A screen of crystals that contain tantalum for a target formation energy

Among 10 crystals that contain tantalum, one with a formation energy of -0.5990 eV/atom is sought. The tolerance is 0.0200 eV/atom. Calculations run one by one with the unnamed plane-wave code and PBEsol. Earlier calculations provide the mean nearest-neighbour distance for all candidates. The table gives them.

```json
[
  {"candidate": "TaCuW2", "structure": "F-43m", "mean nearest-neighbour distance (Å)": 2.7072},
  {"candidate": "ZrTaV2Ge2", "structure": "P4mm", "mean nearest-neighbour distance (Å)": 2.5957},
  {"candidate": "TaB2", "structure": "P6_3/mmc", "mean nearest-neighbour distance (Å)": 1.9513},
  {"candidate": "Ta3WMo2", "structure": "Amm2", "mean nearest-neighbour distance (Å)": 2.7141},
  {"candidate": "Ta4CN", "structure": "P2_1/m", "mean nearest-neighbour distance (Å)": 2.1615},
  {"candidate": "ZrHfTa2Si2", "structure": "Fmm2", "mean nearest-neighbour distance (Å)": 2.6505},
  {"candidate": "TaW2Si3Ge3", "structure": "Cm", "mean nearest-neighbour distance (Å)": 2.6301},
  {"candidate": "Ta4AlTe4Se4", "structure": "F-43m", "mean nearest-neighbour distance (Å)": 2.5512},
  {"candidate": "TaVC2", "structure": "P-3m1", "mean nearest-neighbour distance (Å)": 2.1583},
  {"candidate": "TiTa2Mo3", "structure": "P4/mmm", "mean nearest-neighbour distance (Å)": 2.7454}
]
```

The choice of candidate follows a rule for crystals that contain tantalum. In earlier results, a larger mean nearest-neighbour distance mostly came with a higher formation energy.

1. The calculation for TiTa2Mo3 comes first. Its formation energy is -0.1338 eV/atom.
2. The target is lower. Hence Ta4AlTe4Se4 is tried, whose mean nearest-neighbour distance is smaller at 2.5512 Å. Its value is -0.6045 eV/atom.

This crystal is the one that was looked for.